We look for a longitudinal speed of sound of 7.4 km/s, within 0.2 km/s, among 9 crystals of space group R3m that contain nitrogen. One crystal is calculated at a time. The method is MACE-MPA-0, and the program is MACE.

Each candidate has a known mean atomic mass. These values are listed here.

\begin{tabular}{lr}
\hline
candidate & mean atomic mass (u) \\
\hline
In5As4N & 89 \\
Y2ScGaN4 & 44 \\
Zr2Hf2C3N & 74 \\
In4SbP2N & 82 \\
Ga2In5N7 & 58 \\
Ti3Nb2C2N3 & 40 \\
Y2Sc2AlN5 & 36 \\
MgGeN2 & 31 \\
TiMoCN & 42 \\
\hline
\end{tabular}

Among crystals of space group R3m that contain nitrogen, a higher mean atomic mass usually goes with a lower longitudinal speed of sound. The search uses this to pick the next candidate.

Candidate one is Y2ScGaN4. Its calculated longitudinal speed of sound is 7.0 km/s. The last result is too low. A lower mean atomic mass should help, so TiMoCN (42 u) is calculated. It gives 7.4 km/s. The search is complete after two runs. This crystal meets the target.